Effective hole mass across crystals that contain arsenic: a search for a target value

The target is an effective hole mass of 0.86 mₑ, with a tolerance of 0.05 mₑ. We compute candidates from 16 crystals that contain arsenic one after the other, using PBE+D3(BJ) in Quantum ESPRESSO. Before the search starts, we list the minimum direct gap of each candidate from earlier calculations.

| candidate | structure | minimum direct gap (eV) |
|---|---|---|
| Li2Be2SbAs | P-6m2 | 1.35 |
| GaB3AsN3 | Cm | 0.44 |
| As2S3 | P-1 | 1.78 |
| GaAsP2 | Cm | 0.62 |
| SrPbAsBr | Pmm2 | 1.10 |
| Sb3AsTe5S | R3m | 0.33 |
| AgAsNF | R3m | 1.43 |
| As2Se3S11 | P-1 | 0.87 |
| K2Be2SbAs | P-6m2 | 0.74 |
| Al2BAsN4 | Cm | 1.81 |
| LuTlAsCl | R3m | 2.34 |
| AlB5As6 | Amm2 | 0.68 |
| LiAsNF | R3m | 2.41 |
| Al2SbAs | R3m | 0.51 |
| Na2Be2SbAs | P-6m2 | 1.16 |
| Al2AsPO8 | P222 | 3.67 |

The choice follows a trend seen in earlier results for crystals that contain arsenic. Those with a larger minimum direct gap mostly also have a larger effective hole mass. We start with Al2SbAs. The calculation gives 0.20 mₑ. The result lies below the target. We move to a larger minimum direct gap and choose SrPbAsBr (1.10 eV), which yields 0.84 mₑ. That is within the tolerance, so the search has found its crystal.